**Finding the thickness of a hydrogen-capped film with (110) faces that gives SnC (zinc blende) a chosen minimum direct gap**

For SnC (zinc blende) I look for the thickness of a hydrogen-capped film with (110) faces at which the minimum direct gap comes to 1.841 eV, within 0.050 eV, using r2SCAN calculations in VASP 6.6.1. Keep in mind that the only settings I am able to compute are 5.4, 7.2, 9 and 10.8 Å.

At 9 Å I obtain 2.054 eV.
Too high, then. I do not yet know which way to move, so I try 5.4 Å, which gives 2.807 eV.
The value moved the wrong way. I try 10.8 Å, on the opposite side, and obtain 1.872 eV.
The result lies within the tolerance of the target, so I am done after three runs.